Goal: find the pressure that brings the density of KScZr2O6 (Amm2) to 4.22 g/cm³, give or take 0.02 g/cm³. Method: MACE-MPA-0, code: MACE 0.3.16. Runs are possible only at 0, 4, 8 and 16 GPa.

At 0 GPa the result is 4.08 g/cm³. The value so far is too low. Since pressure raises the density, the next setting to try is 4 GPa, which gives 4.21 g/cm³. This is close enough. The answer is 4 GPa, with 4.21 g/cm³.